# Adjustment of pressure to obtain a prescribed maximum zone-centre phonon frequency without LO shift for NbGa3 (I4/mmm)

It is to be determined at which pressure the maximum zone-centre phonon frequency without LO shift of NbGa3 (I4/mmm) reaches 259.90 cm⁻¹, within 2.00 cm⁻¹. This is answered by calculations with PBE in SIESTA. No setting other than 0, 5, 10 and 15 GPa can be used in a run.

Starting at 10 GPa, the first result is 265.08 cm⁻¹.
The result is too high, and one run does not show which way the setting should be changed. A second run is therefore made at 5 GPa, giving 259.72 cm⁻¹.
The target is thereby met within the tolerance, so no further runs are made.
An exact value of 259.90 cm⁻¹ is expected at roughly 5.17 GPa, as estimated by interpolation between runs.